I searched for the biaxial strain in the (001) plane that gives HfTiO4 (P-42_1m) a density of 6.94 g/cm³, accepting a deviation of 0.02 g/cm³. All runs used PBEsol with VASP 6.6.1. Calculations can only be run at the following settings: -1.6, -0.8, 0, +0.8 and +1.6 %.

At 0 %, the calculation gives 7.09 g/cm³. Because stretching a crystal usually lowers its density, and the current value is too high, the appropriate next step is +1.6 %. The run there gives 6.93 g/cm³.

The result is within the tolerance, which ends the search after two runs. Exactly 6.94 g/cm³ would be expected at about +1.500 %, by interpolation between the runs.